Finding the biaxial strain in the (11-20) plane that gives ZnS (wurtzite) a chosen minimum direct gap

At which biaxial strain in the (11-20) plane does the minimum direct gap of ZnS (wurtzite) reach 3.561 eV, within 0.005 eV? We answer this with calculations using HSE06@PBE in GPAW 26.7.0. The atomic positions and cells had already been relaxed with PBEsol. Settings in between cannot be run. The allowed settings are -3, -2, -1 and 0 %.

We start at 0 %. The result is 3.488 eV.

The first run was made at an extreme setting. Its result was too low. That leaves only the settings on one side. The next choice is -2 %, which gives 3.562 eV. The tolerance is met. The search took two runs in total.